Here's a search through 12 crystals of four elements for a shear modulus of 74.08 GPa (tolerance 3.00 GPa). Each shear modulus is a PBEsol calculation in VASP, done one candidate at a time. For each candidate, the volume per atom is already available from earlier calculations:

| candidate | volume per atom (Å³) |
|---|---|
| ZrHf2SnO8 (P1) | 11.59 |
| Ba2BiAsO6 (Fm-3m) | 14.37 |
| MgZn3Se2S2 (R3m) | 21.65 |
| Li4Mg4As3P (P-43m) | 18.98 |
| ZnPb2TeSe2 (I4/mmm) | 26.50 |
| GaTlCu2S4 (I-42m) | 19.94 |
| Ba2TiPbO6 (P4mm) | 14.36 |
| NiIrSiGe (Pmm2) | 13.09 |
| ScAg2AsS4 (P2/m) | 18.35 |
| CaSn3SeS3 (P4/mmm) | 24.17 |
| AlGa3P2N2 (P3m1) | 15.47 |
| Li2GaInTe4 (I-4) | 30.88 |

Among crystals of four elements, the earlier data show volume per atom and shear modulus mostly moving in opposite directions: a larger volume per atom usually means a lower shear modulus. The choice of candidates follows that.

First up: GaTlCu2S4, with a shear modulus of 28.24 GPa.

Too low. Moving to a smaller volume per atom, the next candidate is ZrHf2SnO8 (11.59 Å³), which gives 87.24 GPa.

The linear estimate from the last two results is a volume per atom of about 13.45 Å³. NiIrSiGe comes closest among those left, with 13.09 Å³, and gives 83.87 GPa.

Drawing a straight line through the previous two points, the target should be near a volume per atom of 17.45 Å³. The nearest remaining candidate is ScAg2AsS4, at 18.35 Å³, which gives 23.52 GPa.

A straight line through the last two results puts the target at a volume per atom of about 13.94 Å³. Of the candidates left, Ba2TiPbO6 is closest (14.36 Å³), and it gives 74.66 GPa.

This crystal fits 74.08 GPa, which means the search is over after five runs.